**Adjusting strain along [0001] under uniaxial stress to reach a specified Drude plasma energy in LaI (NiAs type)**

For LaI (NiAs type), the strain along [0001] under uniaxial stress is varied until the Drude plasma energy comes to 2.858 eV, within 0.020 eV. The calculations use PBEsol in the unnamed code. Only the settings -2.4, -1.2, 0, +1.2 and +2.4 % are available for runs.

A first calculation at 0 % yields 2.971 eV. This is above the target. One run does not show which way to go, so a second run is made at -2.4 %. It gives 3.197 eV. From the last two runs, a linear estimate gives roughly +1.2 %. The closest setting that can be used is +1.2 %. It yields 2.847 eV. That meets the target of 2.858 eV. Search complete.